Candidates are taken from 16 crystals that contain indium and calculated one by one with VASP at the PBEsol level, until one has a formation energy within 0.06 eV/atom of -0.34 eV/atom. Known values of mean atomic mass for all candidates:

| candidate | structure | mean atomic mass (u) |
|---|---|---|
| CaIn2 | cubic Laves | 89.91 |
| In2AgAu3 | C2/m | 154.74 |
| In6Ni2CuAg3Au3 | R3 | 118.96 |
| Y2Sc2InN5 | Cm | 45.26 |
| GaInAs2 | P3m1 | 83.60 |
| Sc4Ga3InN8 | P2/m | 38.49 |
| SrIn4 | I4/mmm | 109.38 |
| AlIn6As2N5 | R3m | 66.84 |
| AlIn3SbAsP2 | Pm | 78.76 |
| Al2GaInS6 | P-3m1 | 43.09 |
| Ga4InAs2P3 | R3m | 63.65 |
| Al2InBSb2As2 | Amm2 | 71.62 |
| In2Au3Pd2Sb3 | P2/m | 139.87 |
| AlIn3O6 | R-3 | 46.74 |
| ScInB2S6 | R-3 | 37.38 |
| AlIn3Cu4O8 | P2/m | 47.10 |

Trend used for selection, valid for crystals that contain indium: a higher mean atomic mass usually goes with a higher formation energy, according to earlier results.

First calculated: In2AgAu3, with a formation energy of -0.07 eV/atom.

This is too high, so a crystal with a lower mean atomic mass is next: In6Ni2CuAg3Au3, with 118.96 u. It gives -0.07 eV/atom.

Above target. A candidate with a lower mean atomic mass is taken: SrIn4, mean atomic mass = 109.38 u, giving -0.30 eV/atom.

With -0.30 eV/atom, SrIn4 meets the target of -0.34 eV/atom after three runs.